Goal: the pressure at which the mean nearest-neighbour distance of AlPd (CsCl type) reaches 2.5870 Å, within 0.0050 Å. Calculations with revPBE in Quantum ESPRESSO 7.5 answer this. The available settings are limited to 0, 5, 10 and 20 GPa.

The first result, at 10 GPa, is 2.6242 Å.
The value so far is too high. Since pressure usually brings the atoms closer together, the next run used 20 GPa, which gave 2.5837 Å.
This is within tolerance of the target, so the search ends.
By interpolation, the value would be exactly 2.5870 Å at about 19.19 GPa.